This entry determines the pressure at which the band gap of ZnSe (zinc blende) reaches 1.50 eV, within 0.01 eV, using LDA calculations in GPAW. Of all possible settings, only 0, 1, 2 and 4 GPa are covered by calculations.

Starting at 2 GPa yields 1.40 eV. The result falls short of the target. To find the direction, a second run follows at 0 GPa and yields 1.29 eV. On a straight line through the previous two results the target falls at about 3.8 GPa. Running at 4 GPa, the nearest setting, gives 1.50 eV. With that, the result lies within the tolerance, and the search stops after three runs.